### Target mean nearest-neighbour distance across crystals of space group P1 that contain sulfur

Target: a mean nearest-neighbour distance of 2.56 Å, within 0.03 Å. Candidates: 13 crystals of space group P1 that contain sulfur. Method: MACE-MPA-0+D3(BJ) in MACE, one candidate per run.

The candidates and their known mean atomic masses:

| candidate | mean atomic mass (u) |
|---|---|
| P8Se11S | 57.4 |
| Sn4S7O | 59.6 |
| Ge2SnS4O2 | 47.1 |
| NaLiY2S4 | 42.0 |
| WTeS | 114.5 |
| InAgTeS | 95.6 |
| In2CdSeS3 | 73.9 |
| Li2SnS2O | 35.5 |
| Ge2SnS5O | 48.9 |
| MgZn5Hg2Te4S4 | 86.9 |
| Ge2SnS2O4 | 43.6 |
| Mg5ZnHg2Te4S4 | 76.7 |
| Cd5Hg3Te6SeS | 127.5 |

Among crystals of space group P1 that contain sulfur, earlier results link a higher mean atomic mass to a larger mean nearest-neighbour distance in most cases. The search uses this. Candidate one is Li2SnS2O, at 2.11 Å. Since the result lies below the target, MgZn5Hg2Te4S4 comes next, with a higher mean atomic mass of 86.9 u. Its value is 2.46 Å. Drawing a straight line through the two latest points gives a mean atomic mass near 101.6 u, so InAgTeS (95.6 u) is next. It gives 2.58 Å. That matches the target of 2.56 Å, so this is the crystal sought. The search ends after three runs.